Selection from crystals of three elements by density

Which of 14 crystals of three elements has a density of 6.26 g/cm³, within 0.20 g/cm³? Candidates are calculated one after another with AM05 in VASP.

Each candidate is listed below together with its known mean atomic mass.

<table>
<tr><th>candidate</th><th>mean atomic mass (u)</th></tr>
<tr><td>Cs2WCl6 (Fm-3m)</td><td>74</td></tr>
<tr><td>Hf3TiGe4 (Cmmm)</td><td>109</td></tr>
<tr><td>CaLiPb (P-6m2)</td><td>85</td></tr>
<tr><td>HfMoSi (P-62m)</td><td>101</td></tr>
<tr><td>NbNi2Si2 (I4/mmm)</td><td>53</td></tr>
<tr><td>TaNiSi (half-Heusler)</td><td>89</td></tr>
<tr><td>CoRuSi4 (P4/mmm)</td><td>45</td></tr>
<tr><td>ScGaN2 (P4/mmm)</td><td>36</td></tr>
<tr><td>ScTaO4 (I-4m2)</td><td>48</td></tr>
<tr><td>LiSnPb (P6_3/mmc)</td><td>111</td></tr>
<tr><td>HfWC2 (R-3m)</td><td>97</td></tr>
<tr><td>InRh2Ge3 (Fmm2)</td><td>90</td></tr>
<tr><td>LuVO4 (I4_1/amd)</td><td>48</td></tr>
<tr><td>MgZnO2 (P3m1)</td><td>30</td></tr>
</table>

For crystals of three elements, earlier calculations indicate that the density is mostly higher where the mean atomic mass is higher. Candidates are selected with this in mind.

A density of 5.58 g/cm³ is obtained for CoRuSi4, the first candidate. Too low. A higher mean atomic mass is chosen next, that of NbNi2Si2 (53 u), which yields 7.00 g/cm³. This is too high, so a crystal with a lower mean atomic mass is taken next: ScTaO4, with 48 u. It gives 6.10 g/cm³. With three runs made in total, this crystal is identified as the one sought.